A crystal with a density of 6.75 g/cm³ within 0.10 g/cm³ is sought among 11 crystals of three elements. The calculations, performed one candidate at a time, employ r2SCAN+D4 in the unnamed plane-wave code. The table below lists the previously known mean atomic mass of each candidate.

| candidate | mean atomic mass (u) |
|---|---|
| GaCuSe2 (I-42d) | 72.8 |
| CdSiBi2 (I-42d) | 139.6 |
| GaIn3As4 (Pmm2) | 89.2 |
| In2AsP (P3m1) | 83.9 |
| Mg3ZnO4 (R-3m) | 25.3 |
| Mg2Cd3Se5 (I-4m2) | 78.1 |
| ZnCdTe2 (P3m1) | 108.2 |
| Mg2SeS (I-42d) | 39.9 |
| Cd4SeS3 (P3m1) | 78.1 |
| Al2AsP (P3m1) | 40.0 |
| Mg2Cd3Te5 (I-4m2) | 102.4 |

Earlier results for crystals of three elements show that those with a higher mean atomic mass mostly also have a higher density. This tendency guides the choice of candidates.

The initial candidate, Mg2Cd3Se5, returns a density of 4.72 g/cm³.

The result being too low, the search proceeds to CdSiBi2, whose mean atomic mass of 139.6 u is higher. It returns 6.98 g/cm³.

This result is too high, so a crystal with a lower mean atomic mass is chosen next: Mg2Cd3Te5, with a mean atomic mass of 102.4 u. It gives 4.97 g/cm³.

With the result too low, ZnCdTe2 is selected for its higher mean atomic mass (108.2 u). Its calculated value is 5.71 g/cm³.

The search ends without a crystal meeting the target of 6.75 g/cm³. Given the computed values and the selection rule, a suitable crystal should have a mean atomic mass in the range 108.2 u to 139.6 u, yet no untried candidate lies in that range. The nearest value, 6.98 g/cm³, was obtained for CdSiBi2.